### Finding the biaxial strain in the (10-10) plane for a target mean nearest-neighbour distance in Co3Sn2TeSe (R3m)

The question is at which biaxial strain in the (10-10) plane the mean nearest-neighbour distance of Co3Sn2TeSe (R3m) reaches 2.4250 Å, within 0.0040 Å. Calculations with PET-OMat-S in UPET 0.3.1 answer it. Runs can be carried out at -4.5, -3, -1.5 and 0 % and at no other settings.

We begin with a run at 0 %. This gives 2.4499 Å. The last value was too high. It is known that stretching a crystal usually moves its atoms apart. We therefore try -1.5 %. With this setting the result is 2.4317 Å.

The last step went the right way but not far enough. The next run is at -3 %, further on. It gives 2.4127 Å. Between -3 % and -1.5 % the result passes the target of 2.4250 Å. Neither of these neighbouring settings lands within the tolerance. There is no further setting between them. The closest is -1.5 %, giving 2.4317 Å. Linear interpolation places the target at about -2.0 %.